Screening crystals that contain phosphorus for a target bulk modulus

We search 8 crystals that contain phosphorus for a bulk modulus of 44.98 GPa, within 2.00 GPa, with one PBE calculation in the unnamed plane-wave code per candidate.

The table lists the formation energy of each candidate from previous calculations.

| candidate | formation energy (eV/atom) |
|---|---|
| YCd4PO4 (P4/mmm) | -1.23 |
| AlGa2As2P (Pm) | -0.42 |
| AlGa3B2P6 (Cm) | -0.28 |
| Al3In3Bi3AsP2 (Cm) | -0.11 |
| In4As3P (Cmm2) | -0.24 |
| LiMgP (P-62m) | -0.71 |
| CaMgHf2P4 (P4/mmm) | -0.97 |
| AuPS4 (I-4) | -0.03 |

Among crystals that contain phosphorus, a higher formation energy has mostly gone with a lower bulk modulus in earlier results. The choice is guided by this. The search begins with YCd4PO4, with a bulk modulus of 87.10 GPa. This is too high, so a crystal with a higher formation energy follows: AlGa2As2P (-0.42 eV/atom), which gives 68.07 GPa. The value exceeds the target, so Al3In3Bi3AsP2, with a higher formation energy of -0.11 eV/atom, comes next and gives 45.08 GPa. The search therefore ends here, with this crystal as the one sought.